### Finding a crystal with a chosen formation energy among crystals of space group P2/m

Which of 13 crystals of space group P2/m has a formation energy of −0.5354 eV/atom, to within 0.0900 eV/atom? We calculate the formation energy for one candidate at a time, using PBEsol in VASP 6.6.1. From earlier calculations we have the volume per atom for each candidate. These values are shown below.

\begin{tabular}{lr}
\hline
candidate & volume per atom (Å³) \\
\hline
Ni5Pd3 & 12.1 \\
TiTa3O8 & 11.4 \\
Hf3Mo3CN5 & 10.8 \\
Cd2Au3Pd2Si3 & 17.1 \\
Zr5HfN6 & 11.7 \\
Cd3Ni4Ge3 & 15.3 \\
Mg3SbAs & 23.5 \\
BaNaSi4 & 23.5 \\
IrMo3O8 & 11.1 \\
Y2ScGaN4 & 12.4 \\
ScGaInBN4 & 12.8 \\
ZrHfTiN3 & 10.8 \\
ZrTiGe2O8 & 10.5 \\
\hline
\end{tabular}

Earlier results give a useful hint here. For crystals of space group P2/m, a larger volume per atom mostly goes together with a higher formation energy, so we can use the volume per atom of each candidate to guide the choice. First we calculate Y2ScGaN4 and obtain a formation energy of −1.4042 eV/atom. We are below the target and therefore move to a larger volume per atom. For Cd2Au3Pd2Si3, at 17.1 Å³, we find −0.1862 eV/atom. If the last two results are joined by a straight line, the target falls at a volume per atom of about 15.8 Å³. The remaining candidate closest to this is Cd3Ni4Ge3, with 15.3 Å³, and we find −0.1681 eV/atom. The result for Cd3Ni4Ge3 moved away from the target, against the rule of thumb, so the volume per atom is not all that counts. We continue the search. We are above the target and therefore move to a smaller volume per atom. For ScGaInBN4, at 12.8 Å³, we find −0.5552 eV/atom. With this result the search ends, since the crystal matches the target of −0.5354 eV/atom.